Searching among crystals that contain lanthanum for a crystal with a chosen mean nearest-neighbour distance

Target for this search: a mean nearest-neighbour distance of 2.3593 Å, within 0.0300 Å, among 11 crystals that contain lanthanum. Candidates are calculated in turn with MACE-MPA-0 in MACE 0.3.16.

The mean atomic mass is already known for each candidate and is listed below.

<table>
<tr><th>candidate</th><th>structure</th><th>mean atomic mass (u)</th></tr>
<tr><td>La3Al2GaO9</td><td>P-3m1</td><td>45.6</td></tr>
<tr><td>LaHO</td><td>Fddd</td><td>52.0</td></tr>
<tr><td>LaAlAsP</td><td>P3m1</td><td>67.9</td></tr>
<tr><td>La3YO6</td><td>Cm</td><td>60.2</td></tr>
<tr><td>Sr2LaTaP4</td><td>C2/m</td><td>77.4</td></tr>
<tr><td>KLaHf2Se6</td><td>P4/mmm</td><td>100.9</td></tr>
<tr><td>La2ScFeO6</td><td>R-3</td><td>47.5</td></tr>
<tr><td>NaLaSO</td><td>P4/nmm</td><td>52.5</td></tr>
<tr><td>La2CdSi</td><td>Amm2</td><td>104.6</td></tr>
<tr><td>La4Zr2HfO12</td><td>R-3</td><td>58.3</td></tr>
<tr><td>LaLuCu2Te2O2</td><td>P4mm</td><td>91.0</td></tr>
</table>

The choice of candidates draws on earlier results for crystals that contain lanthanum, in which those with a higher mean atomic mass mostly show a larger mean nearest-neighbour distance.

For the first candidate, NaLaSO, the mean nearest-neighbour distance comes out at 2.5584 Å. Since the result is above the target, La3Al2GaO9 is chosen next for its lower mean atomic mass of 45.6 u. Its result is 2.0659 Å. From the last two results, a straight line points to a mean atomic mass of about 49.7 u. Closest to that is La2ScFeO6, with 47.5 u, which gives 2.1102 Å. The value lies below the target. A candidate with a higher mean atomic mass is needed. LaHO, at 52.0 u, gives 2.3668 Å. That matches 2.3593 Å closely enough, so the search stops after four runs.